**Screening films with (100) faces for a chosen ionisation energy**

The task is to find which of 8 films with (100) faces has an ionisation energy of 5.10 eV, within 0.03 eV. The ionisation energy is calculated for one candidate at a time, with PBE+D3 in CP2K. A prior relaxation with PBEsol provided the structures for these calculations.

For each candidate, the band gap is already known from previous calculations. The table collects these values.

| candidate | crystal structure | film | band gap (eV) |
|---|---|---|---|
| Ga3In2As5(100) | C2 | 18.5 Å | 0.88 |
| KCu3S2(100) | C2/m | 13.2 Å | 0.25 |
| GaIn2As3(100) | Imm2 | 4.2 Å | 1.54 |
| AlB2PN2(100) | Imm2 | 5.3 Å | 0.41 |
| Al2O3(100) | C2/m | 11.5 Å | 4.37 |
| KHS(100) | P2_1/m | 8.4 Å | 2.99 |
| HgTe(100) | zinc blende | 6.9 Å | 1.08 |
| Mg5Zn2O7(100) | C2/m | 9.4 Å | 2.03 |

Among films with (100) faces, a larger band gap mostly goes with a higher ionisation energy. The search uses this to pick candidates. Candidate 1 is Al2O3(100), with an ionisation energy of 7.08 eV. Too high a value calls for a smaller band gap. The next candidate is GaIn2As3(100), at 1.54 eV. The result is 5.12 eV. The result matches the target of 5.10 eV within the tolerance. The search ends with this crystal.